Effective hole mass among crystals of space group R3m that contain antimony

The search looks among 12 crystals of space group R3m that contain antimony for one with an effective hole mass of 0.14 mₑ ± 0.02 mₑ. Candidates are calculated one by one with PBEsol in VASP 6.6.1. For each candidate, the band gap is known from earlier calculations:

| candidate | band gap (eV) |
|---|---|
| K2Na3CuSb2 | 0.663 |
| Al5B2Sb2As5 | 0.691 |
| LiSbSO | 1.418 |
| Al3Ga4Sb7 | 0.334 |
| AlIn3SbP3 | 0.347 |
| Al8Sb4AsP3 | 0.336 |
| LiSbTeO | 0.574 |
| Al4GaSb5 | 0.607 |
| Al2B2Sb2AsP | 0.575 |
| LiSbSeO | 1.269 |
| B5SbAs2P2 | 0.314 |
| Al4GaSbAs4 | 0.417 |

Among crystals of space group R3m that contain antimony, a larger band gap has mostly gone with a larger effective hole mass in earlier results, and the search uses this as a guide. We start with Al2B2Sb2AsP: 0.24 mₑ. Above target, so the search moves to AlIn3SbP3, with a smaller band gap (0.347 eV), and obtains 0.15 mₑ. With this result the crystal in question is found, after two runs.